The aim is to find the biaxial strain in the (0001) plane at which the mean nearest-neighbour distance of In6Sb2As3P (P3m1) reaches 2.8247 Å, within 0.0030 Å, using r2SCAN calculations in the unnamed plane-wave code. The available settings are -2.4, -1.2, 0, +1.2 and +2.4 %, and runs at settings in between are not possible.

A first run at 0 % comes out at 2.8367 Å.

Our value at this stage is too high, and stretching a crystal usually moves its atoms apart. The next setting is therefore −1.2 %, with a result of 2.8236 Å.

Here the result falls within the tolerance around the target 2.8247 Å, and the search ends.

By interpolation, the value would be exactly 2.8247 Å at about −1.10 %.